The biaxial strain in the (001) plane at which the in-plane stress of Mg2SeS (P-4m2) attains 0.82 GPa, within 0.09 GPa, was located by means of PBEsol calculations in VASP. Runs are available at -2, -1, +1 and +2 % and at no other settings.

The first calculation, at -1 %, gave -0.46 GPa. The next setting, +1 %, was selected on physical grounds: the value so far was too low, and more stretching needs more tensile stress. This run gave 0.41 GPa.

A linear estimate based on the last two runs places the target near +1.9 %. We therefore calculated at +2 %, the closest available setting, and obtained 0.78 GPa. The result is within the tolerance, and no further runs were needed. In total the search took three runs.